# Finding the pressure that gives NbAs (I4_1md) a wanted mean nearest-neighbour distance

We determine the pressure for which the mean nearest-neighbour distance of NbAs (I4_1md) equals 2.630 Å within 0.003 Å, and we do so by running PBE calculations in CP2K. We can only run the calculations at 0, 2.5, 5 and 10 GPa.

At 0 GPa, our first run yields 2.638 Å. The current value is too high, and pressure usually brings the atoms closer together. The next setting is therefore 5 GPa. It returns 2.613 Å. A straight line through the last two runs reaches the target at about 1.6 GPa. The nearest available setting is 2.5 GPa, which gives 2.625 Å. Settings 0 GPa and 2.5 GPa sit next to each other, and their results enclose 2.630 Å. Neither one is close enough, so the search ends without a match. The nearest result comes from 2.5 GPa (2.625 Å). Interpolating linearly between them gives about 1.5 GPa.